The aim was to find the strain along [001] under uniaxial stress at which the volume per atom of TaNbCN (P4/mmm) reached 11.28 Å³, within 0.02 Å³. Each run was an r2SCAN calculation in VASP 6.6.1. Only 0, +1.5, +3 and +4.5 % were available as settings for the runs.

The first run, at +1.5 %, gave 11.05 Å³. The value so far was too low. Since stretching a crystal usually gives it more volume, the next run used +3 %, which gave 11.16 Å³. A linear estimate from the last two runs put the target at about +4.6 %, so the next run was at +4.5 %, the closest setting available. It gave 11.27 Å³. The result matched the target of 11.28 Å³ within the tolerance, and no further runs were made.